# Search over strain along [111] under uniaxial stress for a target density of GaAs (zinc blende)

The question addressed is at which strain along [111] under uniaxial stress the density of GaAs (zinc blende) reaches 5.26 g/cm³, within 0.01 g/cm³. This is answered by PBEsol calculations in VASP 6.6.1. The runs are limited to -1, 0, +1 and +2 %, and no other settings can be calculated.

A first run was made at 0 %, giving 5.30 g/cm³.

The result so far is too high. Given that stretching a crystal usually lowers its density, the appropriate next setting is +2 %, and the value obtained with it is 5.23 g/cm³.

According to a straight line through the last two points, the target lies at about +1.1 %. A run at the nearest setting, +1 %, yielded 5.26 g/cm³.

As the target is reached within the tolerance, the search is stopped. Three runs were made in all.